The aim of this part of the work was to locate the biaxial strain in the (001) plane for which the volume per atom of Si2Ge3Sn (I-4m2) equals 25.02 Å³ within a tolerance of 0.09 Å³. The calculations were carried out with PBE in VASP 6.6.1. Since runs are possible only at -3, -1.5, 0, +1.5 and +3 %, the answer is restricted to these values.

We began at −3 %, where the calculation yields 23.39 Å³. It is known that stretching a crystal usually gives it more volume. As the current result was too low, this pointed to −1.5 % as the next setting, and the run there gave 23.86 Å³. From a linear estimate through the previous two runs, the target should lie at about +2.2 %. The closest setting that can be used is +1.5 %, and it gives 24.79 Å³. Because the value moved towards the target but fell short, we went on to +3 %, where the calculation yields 25.23 Å³. The search closed without success. Of the two adjacent settings +1.5 % and +3 %, whose results enclose the target of 25.02 Å³, +3 % comes nearer with 25.23 Å³, but still lies outside the tolerance, as does the other. Interpolating linearly between them gives about +2.3 % for the target.